For GaAlAs2 (P3m1), the strain along [0001] under uniaxial stress is sought at which the minimum direct gap equals 0.548 eV to within 0.008 eV. The runs were made in GPAW 26.7.0 with PBEsol. Calculations can be carried out only at the following settings: 0, +1.2, +2.4 and +3.6 %.

A first run was made at +1.2 %, giving 0.681 eV. As the value is too high and the direction could not yet be judged, a second run was carried out at +2.4 %. A value of 0.625 eV was obtained. The linear estimate based on the last two runs is about +4.0 %. Since +3.6 % is the nearest available setting, it was chosen, giving 0.543 eV. As the target is reached within the tolerance, the search is stopped. Three runs were made in all.

The table below lists every run described above, in chronological order.

```
strain (%)  minimum direct gap (eV)
1.2                           0.681
2.4                           0.625
3.6                           0.543
```